### Finding a suitable change in volume per atom among point defects in crystals that contain selenium

Here the question is which of 13 point defects in crystals that contain selenium reaches a change in volume per atom of -2.422 %, within 0.300 %. The candidates are calculated with r2SCAN+D3(BJ) in GPAW, one at a time. The following table shows the distance to the site's neighbours of the candidates, as found in earlier calculations.

| candidate | crystal structure | defect | mean distance to neighbours (Å) |
|---|---|---|---|
| WSnSeS3 | P3m1 | P-doped, cell of 24 atoms | 2.438 |
| BaGa4Se7 | Pc | I-doped, cell of 24 atoms | 2.818 |
| Pt3TeSe5 | P3m1 | 20% P | 2.424 |
| NbSe2 | CdI2 type | 11.1% Bi | 2.777 |
| Mo2Se3S | P3m1 | 8.33% As | 2.506 |
| GaInTeSe | R3m | As-doped, cell of 28 atoms | 2.430 |
| Ga2TeSe | R3m | 25% Bi, −1.2% biaxial strain in the (0001) plane | 2.728 |
| Sn2Se3S | Pc | 25% Sb | 2.721 |
| ZrSnSeS3 | P3m1 | Cl-doped, cell of 24 atoms | 2.760 |
| ZrTiSeS3 | P3m1 | As-doped, cell of 24 atoms | 2.648 |
| Mo2TeSeS2 | P3m1 | Bi-doped, cell of 24 atoms | 2.866 |
| GaSe | P-6m2 | Pb-doped, cell of 32 atoms | 2.741 |
| HfSeS | P3m1 | Ga-doped, cell of 24 atoms | 2.562 |

The choice is guided by earlier results for point defects in crystals that contain selenium. In these, a larger distance to the site's neighbours mostly comes with a larger change in volume per atom.

Our first choice is Ga2TeSe with 25% Bi, and its change in volume per atom turns out to be 1.290 %. Too high. Mo2Se3S with 8.33% As, with a smaller distance to the site's neighbours of 2.506 Å, comes next. It yields -0.919 %. This is above the target. A smaller distance to the site's neighbours should help. As-doped GaInTeSe has a distance to the site's neighbours of 2.430 Å, and its result is -2.363 %. That is close enough to -2.422 %, and the search ends with this crystal.